The question addressed is at which strain along [111] under uniaxial stress the uniaxial stress of AlNi (CsCl type) reaches 4.538 GPa, within 0.600 GPa. This is answered by PET-OMAD-S calculations in UPET. The runs are limited to -2, -1, +1 and +2 %, and no other settings can be calculated.

A first run was made at -2 %, giving -6.097 GPa.

With the value so far being too low, the search is moved towards +1 %, because more stretching needs more tensile stress. This run gives 2.571 GPa.

The linear estimate based on the last two runs is about +1.7 %. Since +2 % is the nearest available setting, it was chosen, giving 4.911 GPa.

As the target is reached within the tolerance, the search is stopped. Three runs were made in all.

A summary of all runs is given below, arranged in the order of their execution.

```
strain (%)  uniaxial stress (GPa)
-2                         -6.097
1                           2.571
2                           4.911
```